Finding the biaxial strain in the (0001) plane that gives ZnSe (P6_3mc) a chosen density

For ZnSe (P6_3mc), we look for the biaxial strain in the (0001) plane that gives a density of 5.12 g/cm³, to within 0.01 g/cm³. Each run is a Stillinger-Weber calculation in LAMMPS 22 Jul 2025. We can carry out runs at 0, +1.2, +2.4 and +3.6 % and at no other settings.

Starting at 0 %, we find 5.26 g/cm³.

So far the value is too high. Physics gives a clear hint here: stretching a crystal usually lowers its density. Following that hint, we move to +2.4 % and obtain 5.12 g/cm³. This is within the tolerance, and the search ends here after two runs.